Calculations with LDA in the unnamed code are performed on one candidate at a time to find which of 12 crystals of four elements has an orbital moment of the most magnetic element of 0.0339 μB, within 0.0010 μB.

Values of the maximum atomic spin moment are available from earlier calculations for all candidates and are collected in the table below.

```
candidate   structure  max. spin moment of an atom (μB)
MnGaNiRh         Pmmm                             3.388
CaCoNiSn2       I-4m2                             0.471
ZnFe2Co4Si     P4/mmm                             2.679
MnAlNiRh         Pmmm                             3.370
MnCoRhGe        F-43m                             3.264
FeCu3Se2S2      P-42m                             2.515
MnAlNiIr         Pmmm                             3.271
FeCu3Se2S2       Cmm2                             2.351
ZnFe2Co4Si     P4/nmm                             2.626
MnZnNiRh         Pmmm                             3.289
MnInNiRh         Pmmm                             3.603
MnAlNiAu         Pmmm                             2.897
```

In earlier results for crystals of four elements, crystals with a larger maximum atomic spin moment were mostly found to have a lower orbital moment of the most magnetic element, and this was taken into account in choosing the next candidate.

The first candidate is MnCoRhGe, for which an orbital moment of the most magnetic element of 0.0184 μB is obtained.

This result is too low, so a crystal with a smaller maximum atomic spin moment is taken next: FeCu3Se2S2 (P-42m), with a maximum atomic spin moment of 2.515 μB. It gives 0.0344 μB.

The target of 0.0339 μB is reached within the tolerance, and the search was completed after two runs with this crystal.